The aim was to find the biaxial strain in the (001) plane at which the volume per atom of ZrTiCrN3 (Imm2) came to 10.524 Å³, within 0.030 Å³. The runs used PBE in Quantum ESPRESSO. Only a fixed set of settings was available for the simulations: -2, -1, 0, +1 and +2 %.

The first run, at 0 %, gave 10.314 Å³.
With the current value too low, the search drew on a basic fact: stretching a crystal usually gives it more volume. Following it, the next run was made at +1 % and gave 10.446 Å³.
A straight line through the last two runs reached the target at about +1.6 %. The nearest available setting was +2 %, which gave 10.574 Å³.
Although 10.524 Å³ fell between the values for +1 % and +2 %, neither was within the tolerance, and no setting lay between them. +2 % was the closer, giving 10.574 Å³. A straight-line estimate between the pair placed the target at about +1.6 %.